### Screening crystals that contain oxygen by mean nearest-neighbour distance

To identify which of 11 crystals that contain oxygen has a mean nearest-neighbour distance of 1.95 Å within 0.02 Å, we calculate the candidates one at a time with MACE-MPA-0+D3(BJ) in MACE.

The table below lists the mean atomic mass of each candidate, which is known beforehand.

```
candidate,structure,mean atomic mass (u)
LiTaO3,R-3,47
GaInO3,P6_3/mmc,47
Hf2SiGeO8,P-4m2,49
NaTaO3,Cmcm,50
ScBiO3,R3c,60
SrSnO3,Imma,51
ZrHfTi2O8,Cmm2,41
ZnAlGaO4,Imma,32
Ag2Bi2SO3,Imm2,89
KLaZrSnO6,P-42_1m,48
NaH2ClO,Cmcm,15
```

In earlier results for crystals that contain oxygen, the mean nearest-neighbour distance is mostly larger where the mean atomic mass is higher. This guides which candidate we examine next.

For Ag2Bi2SO3, the first candidate, we obtain a mean nearest-neighbour distance of 2.29 Å. Since the result is too high, the next candidate has a lower mean atomic mass. For ScBiO3 (60 u), we obtain 2.12 Å. A linear estimate from the last two points suggests a mean atomic mass near 31 u. The closest remaining candidate is ZnAlGaO4, at 32 u, giving 1.94 Å. With 1.94 Å, ZnAlGaO4 satisfies the target of 1.95 Å, and the search ends after three runs.